This page follows a search among 10 crystals of two elements for a mean nearest-neighbour distance of 2.80 Å, within 0.04 Å. Each candidate gets its own PET-MAD-S 1.6 calculation in UPET 0.3.1. For each candidate we already know the mean atomic mass, as listed below.

| candidate | mean atomic mass (u) |
|---|---|
| Rb2O (rutile) | 62.31 |
| TiO2 (P6_3/mmc) | 26.62 |
| ZnCu4 (I4/m) | 63.91 |
| W2Mo (CdI2 type) | 154.54 |
| LaCu5 (P6/mmm) | 76.11 |
| RuGe (P2_13) | 86.85 |
| B6P (R-3m) | 13.69 |
| NbW6 (I4/mmm) | 170.85 |
| Pt2Rh (I4/mmm) | 164.36 |
| TiSi (CsCl type) | 37.98 |

Earlier results for crystals of two elements show that those with a higher mean atomic mass mostly have a larger mean nearest-neighbour distance. We use this to guide the choice. First comes TiSi, with a result of 2.66 Å. Since the value is too low, we try Rb2O, which has a higher mean atomic mass (62.31 u). It gives 2.80 Å. That makes this crystal the one we want, and we stop here.